At which strain along [001] under uniaxial stress does the density of SrCaZr2O6 (I-42m) reach 5.01 g/cm³, within 0.01 g/cm³? Calculations with PBEsol in VASP are used to find out. The available settings are limited to -2, -1, 0, +1 and +2 %.

First up is 0 %, giving 5.05 g/cm³.
The value so far is too high. Since stretching a crystal usually lowers its density, the next run uses +2 %, which gives 5.01 g/cm³.
That falls within tolerance, which finishes the search in two runs.